We search 12 crystals of space group C2/m for a mean nearest-neighbour distance of 2.0669 Å, within 0.0400 Å, calculating one candidate at a time with PBE in CP2K 2026.2.

The mean atomic mass of each candidate is already known and listed below.

\begin{tabular}{lr}
\hline
candidate & mean atomic mass (u) \\
\hline
NaScSn2O6 & 40.14 \\
Cs2LaYZn2Te6 & 115.83 \\
Cd2As2O7 & 44.24 \\
CoNiRu2Si8 & 45.37 \\
CdPb3Se4 & 131.24 \\
Ta2Cr2CN3 & 64.99 \\
ZrHf2SnS8 & 68.62 \\
LaLuTl2S4 & 106.36 \\
Ta2W3 & 182.68 \\
Si2Sn & 58.29 \\
Li3Al2Bi2 & 70.39 \\
Li3AlGa2O6 & 23.60 \\
\hline
\end{tabular}

For crystals of space group C2/m, previous calculations show a trend: the mean atomic mass and the mean nearest-neighbour distance mostly rise together. A higher mean atomic mass therefore suggests a larger mean nearest-neighbour distance.

1. First comes Cs2LaYZn2Te6, whose mean nearest-neighbour distance is 2.9898 Å.
2. To lower the result, we choose NaScSn2O6, whose mean atomic mass of 40.14 u is lower. The calculation gives 2.0484 Å.

This crystal is therefore the one sought, and the search ends after two runs.